Here's the question. At what biaxial strain in the (001) plane does the mean nearest-neighbour distance of MgSn5O6 (P4mm) reach 2.1574 Å, within 0.0010 Å? We answer it with LDA calculations in SIESTA. We can't pick any setting we like. We can run at -0.8, 0, +0.8 and +1.6 %, and only there.

Start with 0 %. It comes out at 2.1660 Å.

So far the value is too high. We know that stretching a crystal usually moves its atoms apart. So the next setting is −0.8 %. It gives 2.1577 Å.

This one is within the tolerance. So we are finished. It took two runs.